At which pressure does the mean nearest-neighbour distance of TaAl3 (I4/mmm) reach 2.6905 Å, within 0.0030 Å? PBEsol calculations in the unnamed plane-wave code answer this. Runs are possible at 0, 3, 6 and 9 GPa, and at no other setting.

We begin with 0 GPa. The result is 2.7074 Å. We know that pressure usually brings the atoms closer together. With the current value too high, this points to 6 GPa, which yields 2.6725 Å. The linear estimate from the last two runs points to about 2.9 GPa. We run at 3 GPa, the closest available setting, and obtain 2.6894 Å. We accept this result, since it falls within the tolerance around the target 2.6905 Å. The search ends after three runs.